For NaLiMn2O4 (Pmm2), the strain along [001] under uniaxial stress is to be found at which the band gap comes to 1.117 eV, with a tolerance of 0.005 eV. The runs are done with PBEsol in VASP 6.6.1. Runs can be performed at the following settings only: -3, -2, -1 and 0 %.

First, 0 % is tried. This gives 1.045 eV.

Too low a value was returned by the first run, made at an extreme setting. This left settings on a single side, of which -2 % was taken next. It gave 1.114 eV.

Since the tolerance is satisfied, the search stops at this point, after two runs.